This section shows how to search a set of 11 crystals of space group P31m for a shear modulus of 16.14 GPa, within 4.00 GPa. The shear modulus of each candidate is calculated in turn with SevenNet-l3i5 in SevenNet. The table below lists the mean nearest-neighbour distance of each candidate, as known from earlier calculations.

```
candidate     mean nearest-neighbour distance (Å)
Zr3HfNb2C3N3                               2.2706
AlGa3In2N6                                 1.9688
In6Sb3As2P                                 2.6895
Si5SnC6                                    1.9114
B6Sb3As2P                                  2.0828
Al6AsN5                                    1.9568
Mg2ZnCd3Te6                                2.7808
Zn3Si2GeP6                                 2.2768
Al6AsP5                                    2.3859
Sc6AsN5                                    2.1392
Al5GaN6                                    1.9062
```

Earlier results for crystals of space group P31m show that those with a larger mean nearest-neighbour distance mostly have a lower shear modulus. We use this trend to guide our choice.

For the first run we choose Zr3HfNb2C3N3, and obtain 134.21 GPa.

The result exceeds the target. Following the rule of thumb, we move to a larger mean nearest-neighbour distance and calculate Mg2ZnCd3Te6, whose mean nearest-neighbour distance is 2.7808 Å. The result is 12.18 GPa.

This meets the target: Mg2ZnCd3Te6 gives 12.18 GPa. The search required two runs.